The goal is a mean nearest-neighbour distance of 2.4197 Å for WMoS4 (single layer), within 0.0010 Å. We change the biaxial strain in its plane and calculate the mean nearest-neighbour distance with PBEsol, using VASP 6.6.1. Pick the setting from this list: 0, +1, +2 and +4 %. Other values cannot be run.

We start at 0 %. The result is 2.3938 Å. The current value is too low. Because stretching a crystal usually moves its atoms apart, the next setting is +2 %. This run gives 2.4063 Å.

We draw a straight line through the last two results. It meets the target at about +4.1 %. We run at +4 %, the closest setting we have, and get 2.4201 Å. This is within the tolerance, so the search ends.

For reference, the table below lists the runs in the order in which they were carried out.

| strain (%) | mean nearest-neighbour distance (Å) |
|---|---|
| 0 | 2.3938 |
| 2 | 2.4063 |
| 4 | 2.4201 |